Searching crystals of four elements for a wanted volume per atom

Using SevenNet-l3i5 in SevenNet, we calculate the volume per atom of 14 crystals of four elements one at a time until one comes to 18.621 Å³, within 0.600 Å³. For every candidate we already know the mean atomic mass, given in the following table.

| candidate | mean atomic mass (u) |
|---|---|
| YGa2InO6 (Cm) | 44 |
| NbGaPb2O6 (P4/mmm) | 67 |
| LaYBe2O5 (Cc) | 36 |
| Ba3HfTi2O9 (Pmm2) | 55 |
| Si6GeSnO16 (C2/m) | 26 |
| Ga3SbAsP (P3m1) | 73 |
| ScAl3B2N6 (P3m1) | 19 |
| CaHf2PbO6 (Pmm2) | 70 |
| ZrHf2SnSe8 (R3m) | 100 |
| RbTaCuN2 (P-4m2) | 72 |
| TaNb2CO2 (Cm) | 68 |
| Sr2MgWO6 (I4/m) | 48 |
| Y3GaInN5 (R3m) | 52 |
| V2CoNiSi8 (R3m) | 37 |

Earlier results for crystals of four elements show that those with a higher mean atomic mass mostly have a larger volume per atom, and we use this to guide the choice. Our first choice is Ga3SbAsP. Its volume per atom is 24.457 Å³. The value is too high. Sr2MgWO6 has a lower mean atomic mass, namely 48 u, so it comes next, giving 12.909 Å³. Drawing a straight line through the last two points, we expect the target at a mean atomic mass of roughly 60 u. Ba3HfTi2O9, with 55 u, is nearest among those left. Its result is 13.943 Å³. Too low, so we move to a higher mean atomic mass and try CaHf2PbO6 (70 u). Its result is 14.295 Å³. To bring the result up, we choose RbTaCuN2, whose mean atomic mass is higher at 72 u. The calculation gives 18.337 Å³. The value agrees with the target within the tolerance, and the search is complete after five runs.